Which share of Al replaced by Ga gives AlN (rock salt) a maximum zone-centre vibration frequency of 672.05 cm⁻¹, within 7.00 cm⁻¹? Each run is a PBEsol calculation in Quantum ESPRESSO. Calculations can be done at 0, 25, 50, 75 and 100 % only.

Run 1 at 75 % yields 605.03 cm⁻¹. The value is below the target, and the direction is not yet known. Second run at 100 % gives 570.88 cm⁻¹. A straight line through the last two runs reaches the target at about 26 %. Nearest available setting: 25 %, giving 674.28 cm⁻¹. 25 % gives 674.28 cm⁻¹, within tolerance. Search done after three runs.